Tuning LuS (rock salt) to a set density through the biaxial strain in the (110) plane

Question: at which biaxial strain in the (110) plane does the density of LuS (rock salt) reach 9.15 g/cm³, within 0.01 g/cm³? Calculations with PBEsol in ABINIT 10.8.3 answer it. Runs are available only at -3, -2, -1 and 0 %.

Starting at 0 % gives 9.05 g/cm³.

So far the value is too low. The search moves to -2 % because stretching a crystal usually lowers its density. Result: 9.25 g/cm³.

A straight line through the last two runs reaches the target at about -1.0 %. The nearest setting available is -1 %. It gives 9.15 g/cm³.

That is close enough to 9.15 g/cm³. Search done after three runs.

The runs above are collected in the following table, oldest first.

```
strain (%)  density (g/cm³)
0                      9.05
-2                     9.25
-1                     9.15
```